The target is a mean nearest-neighbour distance of 2.1935 Å for Zr2HfTi2N5 (R3m), within 0.0010 Å. The setting to vary is the biaxial strain in the (0001) plane. Each run uses PBEsol in VASP. Runs are possible only at -1.5, -0.75, 0, +0.75 and +1.5 %.

Start at +0.75 %. The result is 2.1979 Å.

At this point the value is too high. The next setting follows from a known fact: stretching a crystal usually moves its atoms apart. So we take 0 %. This gives 2.1907 Å. The results for 0 % and +0.75 % bracket 2.1935 Å. Both miss the tolerance. We report 0 % as the closest, with 2.1907 Å. A straight line through the two results gives about +0.29 % for the target.